Sought: a crystal among 11 crystals of three elements whose effective electron mass is 0.473 mₑ, within 0.020 mₑ. The effective electron mass is obtained with PBEsol in VASP, for one candidate at a time.

The minimum direct gap of each candidate, known from earlier calculations, is listed in the following table.

| candidate | structure | minimum direct gap (eV) |
|---|---|---|
| Al2B3N5 | C2 | 3.67 |
| Al5InSb6 | P31m | 0.82 |
| Ta3SbO10 | P4mm | 1.62 |
| Mg6Te5Se | P-3m1 | 1.07 |
| YGaO3 | Pnma | 3.98 |
| AlGa2Sb3 | Imm2 | 0.45 |
| NaCu2Br3 | Cmcm | 1.36 |
| KTlI2 | P-3m1 | 2.79 |
| TaAsO4 | P-4m2 | 1.36 |
| HfNiSi | half-Heusler | 1.08 |
| MgZn4O5 | R-3m | 1.32 |

For crystals of three elements, earlier results indicate that the minimum direct gap and the effective electron mass mostly rise together. Candidates were therefore chosen on this basis.

The search begins with Mg6Te5Se, which gives 0.220 mₑ. The last value lies below the target. Moving to a larger minimum direct gap, KTlI2 (2.79 eV) is calculated, and 0.347 mₑ is obtained. With the result too low, Al2B3N5 is taken next, as its minimum direct gap of 3.67 eV is larger. It gives 0.396 mₑ. Since the value is too low, a candidate with a larger minimum direct gap is chosen. YGaO3 (3.98 eV) gives 0.460 mₑ. The target of 0.473 mₑ is matched within the tolerance by this crystal, and the search was closed after four runs.